Which of 9 point defects in crystals that contain tin has a defect formation energy of 15.98 eV, within 0.30 eV? The defect formation energy is calculated with PBE in SIESTA for one candidate at a time. Listed below is the outward shift of the neighbours of each candidate, taken from earlier calculations.

| candidate | crystal structure | defect | mean outward shift of neighbours (Å) |
|---|---|---|---|
| SnSiO4 | Cmmm | O vacancy (4-fold site), cell of 23 atoms | -0.2 |
| TiSn3O8 | Cmmm | Sn vacancy (site 2 of 2), cell of 23 atoms | 0.1 |
| Li7Sn2 | Cmmm | Li vacancy (site 1 of 6), cell of 35 atoms | -0.2 |
| Hf2GeSnO8 | Cmm2 | Hf vacancy (site 2 of 2), cell of 23 atoms | 0.1 |
| Si6SnC | R3m | Sn vacancy, cell of 31 atoms | -0.2 |
| SiSn3O8 | Cmmm | O vacancy (next to 3 Sn), cell of 23 atoms | -0.1 |
| Zn2SnO4 | spinel | Zn-on-Sn antisite, cell of 28 atoms | 0.0 |
| Si3Ge5Sn2 | I-4m2 | Ge vacancy (site 1 of 3), cell of 29 atoms | -0.2 |
| Si2Sn3 | R-3m | Sn vacancy (site 3 of 3), cell of 29 atoms | -0.5 |

Since earlier results for point defects in crystals that contain tin show a larger outward shift of the neighbours mostly going with a higher defect formation energy, the candidates are chosen accordingly.

The first candidate is the O vacancy in SnSiO4, and its defect formation energy comes out as 2.92 eV. Too low a result calls for a larger outward shift of the neighbours, and the Hf vacancy in Hf2GeSnO8, with 0.1 Å, gives 15.92 eV. The crystal thus meets the target within the tolerance, and the search ended.